Screening bismuth-doped crystals that contain selenium for a given maximum gap near the Fermi level

Among 10 bismuth-doped crystals that contain selenium, I searched for one whose maximum gap near the Fermi level equals 0.56 eV to within 0.02 eV, using PBE+D3(BJ) calculations in the unnamed plane-wave code, one candidate at a time. The table below gives the change in volume per atom of every candidate, taken from earlier calculations.

\begin{tabular}{lrrr}
\hline
candidate & crystal structure & defect & change in volume (\%) \\
\hline
Hf3TiSe3S5 & P3m1 & Bi-doped, cell of 48 atoms & 2.465 \\
Al2Ga2Se3S & P3m1 & Bi-doped, cell of 48 atoms & 1.265 \\
WSe2 & P6\_3/mmc & Bi-doped, −0.5\% biaxial strain in the (0001) plane, cell of 24 atoms & 1.997 \\
WMoSe2S2 & P-6m2 & Bi-doped, cell of 24 atoms & 3.371 \\
In4TeSeS2 & P3m1 & Bi-doped, cell of 32 atoms & 1.085 \\
In4Te2SeS & P3m1 & Bi-doped, cell of 32 atoms & 1.303 \\
WMoTe2Se2 & P3m1 & Bi-doped, cell of 24 atoms & -0.038 \\
GaInTeSe & Cm & Bi-doped, cell of 32 atoms & -0.404 \\
WSeS & P3m1 & Bi-doped, cell of 36 atoms & 1.257 \\
GeSnSe2S2 & Pm & Bi-doped, cell of 24 atoms & 2.647 \\
\hline
\end{tabular}

In earlier results for bismuth-doped crystals that contain selenium, the ones whose change in volume per atom is larger mostly have a maximum gap near the Fermi level that is larger. This trend, which I apply only within bismuth-doped crystals that contain selenium, guided the choice.

For the first candidate, Bi-doped Hf3TiSe3S5, the calculation gives 0.29 eV. Since the result falls short of the target, the next candidate has a larger change in volume per atom. I took Bi-doped WMoSe2S2 (3.371 %) and obtained 0.71 eV. Drawing a straight line through the two most recent results gives a change in volume per atom of roughly 3.047 %. I therefore calculated Bi-doped GeSnSe2S2 (2.647 %), the nearest candidate left, and obtained 0.40 eV. I stopped the search at this point. The results and the search rule put the wanted change in volume per atom between 2.647 % and 3.371 %, but no untried candidate lies in this interval. Of the crystals I computed, Bi-doped WMoSe2S2 came closest, at 0.71 eV.